Below, the share of Ni replaced by Pd is varied for Ni2SiGe (Pmc2_1) until its bulk modulus lies within 0.50 GPa of 142.37 GPa. The calculations were done in UPET 0.3.1 with PET-OMat-S. Results can be looked up for the settings 25, 50, 75 and 100 %, but not for any intermediate setting.

At 50 %, the first run gives 135.89 GPa. Too low. Since one point says nothing about the direction, we make a second run at 25 %, which gives 142.18 GPa. Since this is within the tolerance, the search is complete.